Which of 12 crystals with the rock-salt structure has a transverse speed of sound of 2.5 km/s, within 0.1 km/s? To find out, the transverse speed of sound is calculated for one candidate at a time with PBE in CP2K.

The mean atomic mass is already known for every candidate, and the table below lists it.

| candidate | mean atomic mass (u) |
|---|---|
| LaAs | 106.9 |
| InC | 63.4 |
| NiS | 45.4 |
| MnTe | 91.3 |
| LaSe | 108.9 |
| TaGe | 126.8 |
| ScSe | 62.0 |
| SrO | 51.8 |
| PbSe | 143.1 |
| TlI | 165.6 |
| TlCl | 119.9 |
| YSe | 83.9 |

Since earlier results for crystals with the rock-salt structure show that a higher mean atomic mass mostly goes with a lower transverse speed of sound, the mean atomic mass of each candidate serves as a guide in choosing which one to try. The search begins with LaAs, which yields 2.7 km/s. That result is too high, so a crystal with a higher mean atomic mass comes next: TlCl, whose mean atomic mass is 119.9 u. It gives 1.1 km/s. The linear estimate based on the two most recent results is a mean atomic mass of about 108.5 u. LaSe comes closest among the remaining crystals, at 108.9 u, and gives 2.1 km/s. The results gathered so far, read alongside the rule that steered the search, point to a mean atomic mass somewhere between 106.9 u and 108.9 u for the crystal we are looking for. None of the remaining candidates lies in that range, so the search stops here. Of all the crystals computed, LaAs came nearest, at 2.7 km/s.